At which biaxial strain in the (100) plane does the density of GeO2 (rutile) come to 5.85 g/cm³, within 0.01 g/cm³? I answered this with PET-OMat-S calculations in UPET. Runs can be done at 0, +0.8, +1.6 and +2.4 % and at no other setting.

At +0.8 %, the first run gave 5.89 g/cm³. At this point the result was too high. It is known that stretching a crystal usually lowers its density, and that told me which side to search on. The next setting was +2.4 %, with a result of 5.80 g/cm³. The last two runs put the target at about +1.51 % on a straight line. At +1.6 %, the nearest available setting, I got 5.84 g/cm³. The value of 5.84 g/cm³ at +1.6 % is close enough to 5.85 g/cm³. In total I needed three runs.